The pressure at which TiNi2PtSi4 (Pm) reaches a target mean nearest-neighbour distance

The question here is which pressure gives TiNi2PtSi4 (Pm) a mean nearest-neighbour distance of 2.3352 Å, to within 0.0020 Å. Calculations with LDA, run in SIESTA, are used to answer it. Calculations are available only at the following settings: 0, 5, 10 and 15 GPa.

Run 1 is made at 0 GPa. It gives 2.3623 Å. So far the result is too high. It is known that pressure usually brings the atoms closer together. The search therefore continues with 5 GPa, and the calculation returns 2.3473 Å. Assuming a straight-line dependence through the last two runs, the target would be met at about 9.0 GPa. At 10 GPa, the nearest available setting, the result is 2.3343 Å. The result lies close enough to the target of 2.3352 Å, and the search stops after three runs.